### Searching among crystals with the wurtzite structure for a chosen minimum direct gap

The task is to find, among 8 crystals with the wurtzite structure, one with a minimum direct gap of 4.126 eV, give or take 0.100 eV. Candidates are calculated one by one with PW91 in VASP. The mean atomic mass of each candidate is already known, and is listed below.

| candidate | mean atomic mass (u) |
|---|---|
| InP | 72.90 |
| ZnTe | 96.49 |
| BN | 12.41 |
| AlAs | 50.95 |
| ZnS | 48.72 |
| ZnSe | 72.18 |
| ZnO | 40.69 |
| AlN | 20.49 |

The choice is guided by what earlier results show for crystals with the wurtzite structure: those with a higher mean atomic mass mostly have a smaller minimum direct gap.

Beginning with ZnSe, we obtain a minimum direct gap of 1.175 eV.

The result falls short, pointing to a crystal with a lower mean atomic mass. We take ZnO, at 40.69 u, and obtain 0.747 eV.

Contrary to the rule of thumb, ZnO takes us further from the target, a reminder that the mean atomic mass is not the whole story. We carry on. Since the value is below the target, a crystal with a lower mean atomic mass comes next. BN, whose mean atomic mass is 12.41 u, yields 8.261 eV.

A linear estimate from the two latest results places the target at about 27.97 u in mean atomic mass. AlN, at 20.49 u, is the closest remaining candidate, giving 4.097 eV.

With that result, the search has found its crystal, after four runs.